# Selecting from crystals of space group P-3m1 on the basis of elastic constant C12

Which of 10 crystals of space group P-3m1 has an elastic constant C12 of 65 GPa, within 2 GPa? The elastic constant C12 is calculated with rigid-ion Morse in LAMMPS 22 Jul 2025 for one candidate at a time.

Earlier calculations provide the volume per atom for every candidate, as collected in the following table.

| candidate | volume per atom (Å³) |
|---|---|
| MgNi2O3 | 9.30 |
| Ba2SrSn3O9 | 13.85 |
| SnSiO4 | 22.28 |
| Ba2SrZr3O9 | 14.64 |
| Sr3Ti2SnO9 | 12.51 |
| BaSr2TiSn2O9 | 13.19 |
| SrCaO2 | 15.34 |
| Ba3Ti2SnO9 | 13.21 |
| Ba3ZrSn2O9 | 14.28 |
| Ba2SrTi3O9 | 12.58 |

Since earlier results for crystals of space group P-3m1 show a larger volume per atom mostly going with a lower elastic constant C12, the candidates are chosen accordingly.

For Ba2SrZr3O9, the first candidate, the result is 104 GPa. Too high a result calls for a larger volume per atom, and SnSiO4, with 22.28 Å³, gives 64 GPa. The crystal thus meets the target within the tolerance, and the search ended.